The question is which thickness of a film with (100) faces gives Pb3O4 (Pbam) a band gap of 2.30 eV, to within 0.03 eV. I answered it with HSE06 calculations in the unnamed code. Runs are only available at 6.8, 10.2, 13.6 and 17 Å.

Starting at 10.2 Å: 2.38 eV.

Too high. With one point the direction is unclear, so a second run at 13.6 Å gives 2.29 eV. Close enough to 2.30 eV, so that ends the search after two runs.